A target density among crystals of two elements

Problem: which of 10 crystals of two elements has a density of 2.3 g/cm³, within 0.4 g/cm³? The density is calculated with PBEsol+SOC in VASP, one candidate at a time.

The candidates, with their known mean atomic mass:

| candidate | mean atomic mass (u) |
|---|---|
| Ge3Sn (P-3m1) | 84 |
| GeTe (rock salt) | 100 |
| TaN (WC type) | 97 |
| TeSe (P4/mmm) | 103 |
| VMo3 (Fm-3m) | 85 |
| LuH2 (fluorite) | 59 |
| TaAu (P4/mmm) | 189 |
| CuRu (WC type) | 82 |
| NaCl (rock salt) | 29 |
| AlSb (zinc blende) | 74 |

Within crystals of two elements, earlier results show that candidates with a higher mean atomic mass mostly have a higher density. The next candidate is chosen accordingly. First candidate: TaN, with 15.2 g/cm³. To lower the result, LuH2 is taken next, with a lower mean atomic mass of 59 u. It gives 9.6 g/cm³. The last result is too high, so the next candidate has a lower mean atomic mass: NaCl, with 29 u. It gives 2.2 g/cm³. The result is within the tolerance, so this is the crystal that was looked for.